Which of 13 crystals of space group Pmm2 has a maximum zone-centre phonon frequency without LO shift of 247.8 cm⁻¹, within 20.0 cm⁻¹? Candidates are calculated one at a time, using r2SCAN in VASP. The mean nearest-neighbour distance of every candidate is known from earlier calculations. It is listed below.

\begin{tabular}{lr}
\hline
candidate & mean nearest-neighbour distance (Å) \\
\hline
GaIn3As3P & 2.512 \\
SrPbPBr & 2.824 \\
ScCuTeS & 2.460 \\
AlGaPN & 2.066 \\
Al3BN4 & 1.740 \\
GeSn2C & 2.247 \\
TaNb3As2N2 & 2.399 \\
LuZrHf2 & 3.172 \\
TaNb3Bi2As2 & 2.708 \\
PbSnS2 & 2.830 \\
CaPbPBr & 2.738 \\
InBSbP & 2.211 \\
TaNb3Sb4 & 2.793 \\
\hline
\end{tabular}

The choice is guided by earlier results for crystals of space group Pmm2. There, a larger mean nearest-neighbour distance usually means a lower maximum zone-centre phonon frequency without LO shift.

The opening candidate, GaIn3As3P, yields 320.6 cm⁻¹. Too high. TaNb3Bi2As2, with a larger mean nearest-neighbour distance of 2.708 Å, comes next. It yields 246.1 cm⁻¹. The result matches 247.8 cm⁻¹. This crystal is the answer.